This section looks for the pressure that gives ReTeS (R3m) a Fermi velocity of 3.32 ×10⁵ m/s, within 0.02 ×10⁵ m/s. All runs use PBE+D3(BJ) in VASP. Calculations are available only at 0, 1.5, 3 and 6 GPa.

Run 1 is at 0 GPa and gives 3.20 ×10⁵ m/s. The first run used an extreme setting. Its value was too low. Only settings on one side remain. The next run uses 1.5 GPa. It gives 3.33 ×10⁵ m/s. This value is close enough to the target. The search is complete. By interpolation, the setting for exactly 3.32 ×10⁵ m/s is about 1.38 GPa.